At which pressure does the lattice parameter a of Al2GaAs2P (P3m1) reach 3.907 Å, within 0.005 Å? Calculations with PET-OMAD-S in UPET 0.3.1 answer this. Calculations are available only at 0, 1.5, 3, 4.5 and 6 GPa.

At 0 GPa, the first result is 3.959 Å. The last result was too high. In general, pressure usually shortens the lattice parameters. This led to 3 GPa as the next setting, with a result of 3.909 Å. At 3 GPa, the result of 3.909 Å meets the target of 3.907 Å. The search ends after two runs.